The question here is which of 12 crystals of space group Pmm2 has a maximum zone-centre phonon frequency without LO shift of 236.0 cm⁻¹, within 10.0 cm⁻¹. We calculate the maximum zone-centre phonon frequency without LO shift one candidate at a time with PBEsol in VASP.

For every candidate we already know the mean atomic mass, listed below.

| candidate | mean atomic mass (u) |
|---|---|
| AlNi2Cu | 51.98 |
| GaInBiP | 106.12 |
| Mg3ZnO4 | 25.29 |
| GaIn5BiP5 | 83.97 |
| Ni3Ir | 92.07 |
| TiVGe2 | 61.02 |
| Zr3Zn | 84.76 |
| AlBiAsP | 85.46 |
| AlCuRh2 | 74.09 |
| Mg3ZnSeS3 | 39.18 |
| CdPbSeS | 107.66 |
| YCuSO | 50.13 |

For crystals of space group Pmm2, earlier results suggest that a higher mean atomic mass mostly goes with a lower maximum zone-centre phonon frequency without LO shift. That tells us which candidate to try.

Starting with GaIn5BiP5, the maximum zone-centre phonon frequency without LO shift is 320.0 cm⁻¹.

Too high. GaInBiP, whose mean atomic mass is 106.12 u, is higher in mean atomic mass and gives 285.8 cm⁻¹.

The result exceeds the target. The next choice, CdPbSeS, has a higher mean atomic mass of 107.66 u and gives 234.2 cm⁻¹.

This result is close enough to 236.0 cm⁻¹, which makes it the crystal we were after.